At what strain along the line at right angles to a shortest lattice vector under uniaxial stress does BiSb3S6 (single layer) reach an effective hole mass of 4.83 mₑ, to within 0.03 mₑ? To find out, we run PBE calculations in VASP 6.6.1 at several settings. The settings available for a run are 0, +0.5, +1 and +2 %, and nothing in between.

At 0 %, the first calculation comes out at 4.55 mₑ. With the first run at the end of the range already too low, every remaining candidate lies on one side. The workflow picks +0.5 % and obtains 4.73 mₑ. Drawing a straight line through the last two points puts the target near +0.78 %. We run at +1 %, the closest setting we can use, and get 4.85 mₑ. Since the value is within the tolerance, the workflow stops at this point.